Question: what share of F replaced by H gives CaF2 (fluorite) a mean nearest-neighbour distance of 2.3511 Å, within 0.0007 Å? Runs at several settings with HSE06 in VASP 6.6.1 answer it. The available settings are 0, 37.5, 50, 87.5 and 100 %. Runs at other values are not possible.

Run 1 is at 100 %. It gives 2.3495 Å. First run: extreme setting, value too low. Only the settings on one side remain, so 50 % comes next. Result: 2.3616 Å. Between 50 % and 100 % the value passes the target, so the next setting is 87.5 %. The result is 2.3513 Å. Since this lies within the tolerance, the setting is accepted and the search ends. Between the runs, an interpolation puts the exact value of 2.3511 Å at about 88.9 %.

Below is the full list of runs, in the same order as they were made.

```
share replaced (%)	mean nearest-neighbour distance (Å)
100	2.3495
50	2.3616
87.5	2.3513
```